A screen of crystals of four elements for a chosen shear modulus

Which of 12 crystals of four elements has a shear modulus of 106.87 GPa, within 4.00 GPa? To answer this, we run SevenNet-l3i5 calculations in SevenNet 0.13.0, one candidate at a time. Earlier calculations supply the formation energy for all candidates, and I list them here.

| candidate | structure | formation energy (eV/atom) |
|---|---|---|
| SrAl2GaAs | P3m1 | -0.445 |
| Sr2MgB2S6 | C2/m | -1.238 |
| HfMoCN | P4/mmm | -0.642 |
| Ca9Ge2SnO3 | P-3m1 | -1.587 |
| Zn4TeSeS2 | P3m1 | -0.646 |
| Ga2CuAuSe4 | I-4 | -0.386 |
| CoNi3Si3Ge | Pm | -0.460 |
| KLiTa2O6 | Fm-3m | -2.614 |
| ZnCu2GeTe4 | Ama2 | -0.160 |
| Mg2ScGa3O8 | R-3m | -2.396 |
| NbIr2RuO8 | Cmm2 | -1.284 |
| AlGa3Pb2O8 | P1 | -1.875 |

Earlier results show a trend for crystals of four elements. When their formation energy is higher, their shear modulus is mostly lower, so I let this guide the choice.

We begin the search with Mg2ScGa3O8. Its shear modulus comes out as 66.39 GPa. The value falls short of the target. We therefore try KLiTa2O6, which has a lower formation energy of -2.614 eV/atom, and obtain 107.09 GPa. This matches 106.87 GPa within the tolerance, so the search ends here after two runs.